## Setting biaxial strain in the (001) plane to reach a chosen band gap in MgZnCd2S4 (Pm)

For MgZnCd2S4 (Pm), the question is which biaxial strain in the (001) plane yields a band gap of 1.654 eV, within 0.005 eV. The answer is sought through PBEsol calculations performed with VASP. Only the settings -1.2, 0, +1.2 and +2.4 % are accessible to the calculations.

The search begins at 0 %, which gives 1.640 eV. The value falls short of the target, and one run alone does not indicate the direction of change. A second run at +1.2 % yields 1.549 eV. The change moved away from the target. The next run is therefore made on the opposite side, at −1.2 %, and yields 1.652 eV. The target is thereby reached within the tolerance, which ends the search after a total of three runs.

The complete record of runs, in the order in which they were made, is as follows.

\begin{tabular}{lr}
\hline
strain (\%) & band gap (eV) \\
\hline
0 & 1.640 \\
1.2 & 1.549 \\
-1.2 & 1.652 \\
\hline
\end{tabular}